### A search over crystals that contain sodium for a given Debye temperature

Which of these 8 crystals that contain sodium has a Debye temperature of 150.38 K, within 8.00 K? To find out, I calculate the Debye temperature for one candidate at a time with SevenNet-0 in SevenNet 0.13.0. From earlier calculations, the mean nearest-neighbour distance of each candidate is already known. Here they are:

```
candidate,structure,mean nearest-neighbour distance (Å)
NaLi2Lu3Rh3Sb3,Imm2,2.833
Na2ZnGeO4,C222_1,1.934
NaYF4,R-3m,2.281
Na6BiAs,P-6m2,3.044
Na2PrTe2F,Cmmm,2.855
NaY3TeSeS3,P-6,2.655
Na2V3Cl8,R-3m,2.555
NaBiTe2,R-3m,3.203
```

The choice was guided by earlier results for crystals that contain sodium, where those with a larger mean nearest-neighbour distance mostly had a lower Debye temperature.

I started with Na2PrTe2F, which gave 203.91 K.

That is too high, so the next candidate has a larger mean nearest-neighbour distance: Na6BiAs, with 3.044 Å. It gave 151.56 K.

That matches the target of 150.38 K within the tolerance, so this is the crystal I was looking for. It took two runs to find it.